Search over strain along [0001] under uniaxial stress for a target density in TaVC2 (P-6m2)

Using Quantum ESPRESSO with PBE, we locate the strain along [0001] under uniaxial stress at which TaVC2 (P-6m2) reaches a density of 10.42 g/cm³ to within 0.01 g/cm³. The available settings are limited to -1, 0, +1 and +2 %.

At 0 %, the first calculation yields 10.50 g/cm³. The current value is too high. Since stretching a crystal usually lowers its density, the next run uses +2 % and gives 10.41 g/cm³. This lies within the tolerance of the target, and the search ends here.